### Search over biaxial strain in its plane for a given film height of GaIn3Se3S (single layer)

This search determines the biaxial strain in its plane that gives GaIn3Se3S (single layer) a film height of 5.185 Å within 0.006 Å. Each run is a PET-OMAD-S calculation in UPET 0.3.1. Only the following settings can be computed: -1.5, -0.75, 0, +0.75 and +1.5 %.

Starting at 0 %, the result is 5.213 Å. This is above the target, and one run does not show which direction lowers it, so a second run is made at +1.5 %. It gives 5.150 Å. From a straight line through the two latest points, the target lies at about +0.67 %. At +0.75 %, the nearest setting, the result is 5.182 Å. The value falls inside the tolerance, which ends the search.